# Screening sheets that contain sulfur for a given interlayer binding energy

Among 12 sheets that contain sulfur, one with an interlayer binding energy of 0.0879 J/m², within 0.0060 J/m², is sought. Candidates are calculated one at a time with LDA in GPAW.

The table lists the layer spacing for each candidate, taken from earlier calculations.

| candidate | form | layer spacing (Å) |
|---|---|---|
| In2SeS | parallel, S over In | 8.0137 |
| GeSeS | turned 180°, S over Se | 6.5590 |
| HfSeS | parallel, S over Se | 6.4426 |
| HfTeS | parallel, Te over Hf | 6.3397 |
| WSeS | turned 180°, S over Se | 6.9080 |
| WS2 | parallel, S over W | 6.0544 |
| WTeS | turned 180°, S over W | 6.4715 |
| Ga2SeS | parallel, S over Ga | 7.7152 |
| ZrS2 | parallel, S over Zr | 5.8382 |
| SnS2 | turned 180°, S over S | 6.5953 |
| NbS2 | turned 180°, S over Nb | 5.9416 |
| TaS2 | turned 180°, S over Ta | 5.9833 |

Among sheets that contain sulfur, a larger layer spacing mostly goes with a lower interlayer binding energy, according to earlier results. The choice of candidate follows this. WS2 comes first. Its interlayer binding energy is 0.1938 J/m². Too high, so the search moves to a larger layer spacing. WSeS, at 6.9080 Å, gives 0.0867 J/m². This crystal is the one that was looked for, so the search ends here.